Finding the biaxial strain in the (0001) plane that gives Al4As3P (R3m) a chosen volume per atom

The question here is at which biaxial strain in the (0001) plane the volume per atom of Al4As3P (R3m) reaches 21.3 Å³, within 0.1 Å³. We answer it with PBEsol calculations in Quantum ESPRESSO 7.5. The settings we can run are -3, -1.5, 0, +1.5 and +3 %, and those are the only ones available to us.

A first run at +3 % gives 23.2 Å³. Here the physics tells us where to go: stretching a crystal usually gives it more volume. Our value is too high, so we step to +1.5 % and get 22.7 Å³.

The linear estimate from the last two runs is about -2.7 %. We take -3 %, the nearest setting we have, which gives 21.3 Å³. This one is on target: -3 % gives 21.3 Å³. In all, we needed three runs.